**Search among crystals that contain antimony for a given Young's modulus**

The 13 candidates are crystals that contain antimony, and the aim is a Young's modulus of 66.03 GPa within 2.00 GPa. Calculations use PBEsol in the unnamed plane-wave code, one candidate per run. The candidates and their formation energy, taken from earlier calculations:

```
candidate    structure  formation energy (eV/atom)
PtSnSb          Pmn2_1                       -0.47
Al3Sb2As          Imm2                       -0.21
Al2In4Sb5P        P3m1                       -0.08
Ga4Sb3As         P-43m                       -0.15
BSbO4         I4_1/amd                       -1.72
ZnGeSb2          I-42d                        0.03
AlIn4Sb5            Cm                       -0.08
Ga2In2Sb3As         Cm                       -0.12
NiAuSnSb          P3m1                       -0.24
AlGa2In3Sb6       C222                       -0.08
Zn2Ge2Sb3P          C2                       -0.01
PaSb2           P4/nmm                       -0.53
AlIn2Sb3         P-3m1                        0.01
```

Among crystals that contain antimony, a higher formation energy has mostly gone with a lower Young's modulus in earlier results. The choice is guided by this. For BSbO4, taken first, the Young's modulus is 312.89 GPa. Since the last value exceeds the target, a candidate with a higher formation energy is chosen. AlIn4Sb5 (-0.08 eV/atom) gives 56.48 GPa. A straight line through the last two points meets the target at a formation energy of about -0.14 eV/atom. Ga4Sb3As is taken as nearest, at -0.15 eV/atom, and gives 81.86 GPa. To bring the result down, Ga2In2Sb3As is calculated next, with a higher formation energy of -0.12 eV/atom. It gives 66.05 GPa. This crystal matches the target, so the search is stopped. Total: four runs.